The question is which of 11 crystals of space group Cm reaches a density of 10.9 g/cm³, give or take 0.4 g/cm³. Each candidate gets its own PBEsol calculation in the unnamed code.

Here's the mean atomic mass of each candidate, which we already know:

| candidate | mean atomic mass (u) |
|---|---|
| Zr4Nb2SiCN4 | 53.90 |
| Hf3Ta5C5 | 115.41 |
| Si5C7 | 18.71 |
| Si3Ge3Sn2 | 67.45 |
| Co2CuPt | 94.12 |
| LaScTa2O8 | 56.15 |
| AlGa3P4 | 45.01 |
| WMo3N4 | 65.96 |
| Al5NiCu2Ag2 | 53.64 |
| HfTiO4 | 48.39 |
| ZnCd2TeSe2 | 95.96 |

So to pick the next candidate, we lean on what earlier results show for crystals of space group Cm: those with a higher mean atomic mass mostly have a higher density.

Starting with Zr4Nb2SiCN4, the result is 6.6 g/cm³. Since the result is below the target, we pick Co2CuPt with its higher mean atomic mass of 94.12 u. That gives 13.0 g/cm³. Too high. Next is WMo3N4, whose mean atomic mass is lower at 65.96 u, and it gives 11.1 g/cm³. This one meets the target of 10.9 g/cm³ within the tolerance, which makes it the crystal we were after.